The aim is to find the strain along [111] under uniaxial stress at which Ni (fcc) has a density of 9.00 g/cm³, to within 0.01 g/cm³. Each trial setting is calculated with MACE-MPA-0 using MACE. Runs are available at -1.5, -0.75, 0, +0.75 and +1.5 % and at no other settings.

At 0 %, the starting point, the calculation yields 8.93 g/cm³. The value obtained so far is too low. Since stretching a crystal usually lowers its density, the next run uses -1.5 %, which gives 9.00 g/cm³. That is within the tolerance, and the search stops here, after two runs in total.